Task: among 14 crystals that contain tantalum, find one with a minimum direct gap of 2.57 eV (tolerance 0.10 eV). Method: PBEsol, in Quantum ESPRESSO, one candidate per run.

Candidates and their known mean atomic mass:

| candidate | structure | mean atomic mass (u) |
|---|---|---|
| ScTaO4 | P-4m2 | 48 |
| LaTaPb2O6 | C2/m | 83 |
| LiTaS3 | R3c | 57 |
| LiTa2HO6 | R3 | 47 |
| Li16Ta2N8O | R-3 | 22 |
| YTaO4 | P2_1/c | 56 |
| LiTa2AgO6 | R3 | 57 |
| ScTaO4 | P2/c | 48 |
| RbTaN2 | R-3m | 74 |
| Ba3Ta4Pb3S16 | C2/m | 87 |
| Ta2O5 | Pbam | 63 |
| TaFeSb | half-Heusler | 120 |
| ScTaO4 | C2/m | 48 |
| Cs3TaNb2O9 | P4mm | 61 |

Trend for crystals that contain tantalum from earlier results: higher mean atomic mass, mostly smaller minimum direct gap. The candidates are chosen accordingly. First candidate: LiTa2HO6, with a minimum direct gap of 3.71 eV. Above the target, so the choice moves to a higher mean atomic mass. RbTaN2 (74 u) gives 1.68 eV. Since the last result is too low, the next candidate has a lower mean atomic mass: YTaO4, at 56 u, giving 2.78 eV. Since the last result is too high, the next candidate has a higher mean atomic mass: Cs3TaNb2O9, at 61 u, giving 2.58 eV. The result matches the target 2.57 eV, so this is the crystal looked for. The search stops after four runs.